### The mean nearest-neighbour distance across crystals that contain mercury and the search for a desired value

The question is which of 11 crystals that contain mercury has a mean nearest-neighbour distance of 2.37 Å, to within 0.02 Å. The mean nearest-neighbour distance is calculated for one candidate at a time with Quantum ESPRESSO 7.5 at the PBE+D3(BJ) level. For each candidate, the mean atomic mass is available beforehand, as shown below.

| candidate | structure | mean atomic mass (u) |
|---|---|---|
| HgS | zinc blende | 116 |
| Hg6SbP | P-6m2 | 170 |
| Hg2IO | C2/c | 136 |
| AuHg3O2 | Pmma | 138 |
| CdHgTeSe | R3m | 130 |
| Hg6AsP | P-6m2 | 164 |
| HgTe | zinc blende | 164 |
| HgIF | P-4m2 | 115 |
| HgPbTeSe | R3m | 154 |
| HgPbO2 | Pmma | 110 |
| Hg2AsI | R3m | 151 |

Which candidate to try is decided with reference to crystals that contain mercury, for which earlier work shows that a higher mean atomic mass is mostly accompanied by a larger mean nearest-neighbour distance.

1. We begin with CdHgTeSe, which gives 2.71 Å.
2. To lower the result, a candidate with a lower mean atomic mass is needed, and HgPbO2 (110 u) is calculated next, giving 2.36 Å.

This crystal therefore meets the requirement, and the search is complete.